Goal: find the strain along [010] under uniaxial stress that gives TaAlO4 (C2/m) a minimum direct gap of 4.71 eV, to within 0.01 eV. Method: r2SCAN in VASP 6.6.1. The crystal structures were relaxed beforehand with PBE. Runs are possible only at 0, +1.5, +3 and +4.5 %.

Starting at +1.5 % gives 4.78 eV. The result lies above the target. To see which way to move, we run at 0 %. The value there is 4.84 eV. The linear estimate from the last two runs is about +3.3 %. We take +3 %, the closest available setting. The result is 4.72 eV. Close enough. The search stops after three runs.